Screening crystals of two elements for a target maximum zone-centre phonon frequency without LO shift

Among 16 crystals of two elements, we seek one with a maximum zone-centre phonon frequency without LO shift of 165 cm⁻¹ (within 10 cm⁻¹). Candidates are calculated singly, with PW91 in VASP, until one meets this. Previous calculations provide the mean nearest-neighbour distance of each candidate, and the table below gathers them together.

| candidate | structure | mean nearest-neighbour distance (Å) |
|---|---|---|
| ZrN | zinc blende | 2.153 |
| MgAg | CsCl type | 2.886 |
| ScN | rock salt | 2.258 |
| CoPt | CsCl type | 2.612 |
| Si3Ge | P3m1 | 2.387 |
| SiGe | wurtzite | 2.426 |
| HfN | rock salt | 2.269 |
| SiGe3 | R3m | 2.448 |
| TiCo | CsCl type | 2.579 |
| Hf3Sn | Fm-3m | 3.041 |
| GeSn7 | P-43m | 2.791 |
| SnP | rock salt | 2.800 |
| SiGe | Pmma | 2.409 |
| Na2Te | antifluorite | 3.174 |
| Li3Cd | Fm-3m | 2.880 |
| AlSb | zinc blende | 2.698 |

The choice is guided by earlier results for crystals of two elements, in which those with a larger mean nearest-neighbour distance mostly have a lower maximum zone-centre phonon frequency without LO shift. Starting with ScN, we obtain a maximum zone-centre phonon frequency without LO shift of 282 cm⁻¹. As the result lies above the target, the next choice is TiCo, with a larger mean nearest-neighbour distance of 2.579 Å. It gives 223 cm⁻¹. The last two results, taken on a straight line, point to a mean nearest-neighbour distance of about 2.895 Å. We therefore take MgAg, whose mean nearest-neighbour distance of 2.886 Å is nearest, and obtain 193 cm⁻¹. From the last two results, a straight line suggests a mean nearest-neighbour distance of about 3.173 Å. The remaining candidate closest to this is Na2Te (3.174 Å), giving 158 cm⁻¹. This is the crystal that was sought, so the search stops after four runs.